TiMo2 (Fmmm): thickness of a film with (010) faces required for a specified mean nearest-neighbour distance

The task is to find the thickness of a film with (010) faces at which the mean nearest-neighbour distance of TiMo2 (Fmmm) reaches 2.662 Å, within 0.002 Å. Each run is a PET-OMAD-S calculation in UPET. The workflow accepts 4.6, 6.9, 9.1 and 11.4 Å as settings and no others.

At 4.6 Å, the first run yields 2.550 Å. With the first run at an end of the range and its value too low, only one direction is left to explore. The workflow continues with 9.1 Å: 2.659 Å. The direction was right, the step too small. Continuing to 11.4 Å gives 2.663 Å. That lies within the tolerance, which ends the search.